### Selecting from crystals that contain vanadium by c-axis phonon-limited resistivity at 300 K

We seek, among 10 crystals that contain vanadium, a crystal with a c-axis phonon-limited resistivity at 300 K of 20 μΩ cm. A deviation of 2 μΩ cm is accepted. Each candidate is calculated separately with r2SCAN, using the unnamed code.

The table below gives the Drude plasma energy of each candidate, taken from earlier calculations.

```
candidate       Drude plasma energy (eV)
V2AlC (R-3m)                        3.95
HfV2C3 (P-3m1)                      3.82
Ti2VC3 (P-3m1)                      4.19
VMo2 (I4/mmm)                       7.14
Ta3VN2 (P3m1)                       5.24
VMoC2 (P-3m1)                       4.90
TiTaVN3 (P-6)                       3.18
Ta2V2CN (P3m1)                      4.29
V2GaC (R3m)                         4.05
TaVN (P3m1)                         5.26
```

The choice is guided by a trend. For crystals that contain vanadium, those with a higher Drude plasma energy mostly show a lower c-axis phonon-limited resistivity at 300 K. The search starts with TaVN, which gives 16 μΩ cm. Too low. We move to a lower Drude plasma energy and select Ta3VN2, with 5.24 eV. There the value is 21 μΩ cm. With this result the target is met. The search ends here.